### Searching among crystals that contain silicon for a chosen volume per atom

To find a crystal among 12 crystals that contain silicon whose volume per atom is 10.274 Å³, within 0.500 Å³, we run MS-PBEl calculations in VASP for one candidate at a time. Below we list the mean atomic mass of all candidates, which is already known.

```
candidate,mean atomic mass (u)
Hf2AlSi2 (Immm),88.03
Ni3Si (Cu3Au type),51.04
MgSiSe3 (R-3),57.86
MgCd7Si4 (P-43m),76.96
Si5Ge7 (Pm),54.07
Ti2TaSi2 (P4/mbm),66.57
Mo2Si3Ge (Amm2),58.13
MnSi (CsCl type),41.51
SiO2 (Pa-3),20.03
Hf3TaSiC (Aem2),126.09
V3WSi2C2 (P3m1),52.11
TaNi2Si2 (I4/mmm),70.90
```

Earlier results help here. Among crystals that contain silicon, those whose mean atomic mass is higher mostly have a volume per atom that is larger, and this guides the choice.

We begin with MgSiSe3, which gives 21.481 Å³. Being above the target, this points to a lower mean atomic mass, so we try SiO2 at 20.03 u. It yields 7.439 Å³. Being below the target, this points to a higher mean atomic mass, so we try MnSi at 41.51 u. It yields 10.617 Å³. This is the crystal that was sought, so the search ends here.